The goal is a density of 7.780 g/cm³, within 0.400 g/cm³, among 12 crystals of the Cu3Au type. The candidates are calculated one by one with r2SCAN in VASP.

The following table lists the mean atomic mass of all candidates, which is already available.

| candidate | mean atomic mass (u) |
|---|---|
| Y3W | 112.6 |
| TiAl3 | 32.2 |
| Cu3Pt | 96.4 |
| La3Tl | 155.3 |
| RuS3 | 49.3 |
| TaCo3 | 89.4 |
| TiSi3 | 33.0 |
| Hf3Au | 183.1 |
| Ta3Ga | 153.1 |
| Cs3Al | 106.4 |
| Al3Ir | 68.3 |
| Cd3Pd | 110.9 |

Since earlier results for crystals of the Cu3Au type show that those with a higher mean atomic mass mostly have a higher density, we let the mean atomic mass guide which candidate comes next.

A first calculation for TiSi3 gives a density of 3.975 g/cm³. Below target. The next choice is Al3Ir, with a higher mean atomic mass of 68.3 u. Its result is 7.986 g/cm³. That matches the target of 7.780 g/cm³ closely enough, and this crystal is the one the search was after.